The aim is to find the pressure at which Cs2O (R-3m) has a density of 5.836 g/cm³, within 0.070 g/cm³. The runs use PBEsol in Quantum ESPRESSO. The possible settings are 0, 2, 4 and 6 GPa. Values between them were not calculated.

The search starts at 0 GPa. This gives 4.651 g/cm³. The result so far was too low. Since pressure raises the density, the next run used 4 GPa. It gave 5.814 g/cm³. The result lies within the tolerance. No further runs were needed.